### Biaxial strain in the (110) plane required for a given band gap of Zn2SeS (P-4m2)

Target: a band gap of 1.45 eV for Zn2SeS (P-4m2), within 0.01 eV. Variable: biaxial strain in the (110) plane. Method: PBE in SIESTA 5.4.2. The settings at which a run can be performed are -1.5, -0.75, 0, +0.75 and +1.5 %, and no intermediate values are available.

Run 1 is made at 0 %. Result: 1.58 eV. The result exceeds the target, and one run gives no direction. The second run, at -1.5 %, yields 1.60 eV. The direction was wrong. A run at +1.5 %, on the opposite side, gives 1.45 eV. This meets the target of 1.45 eV within the tolerance, and the search is complete after three runs.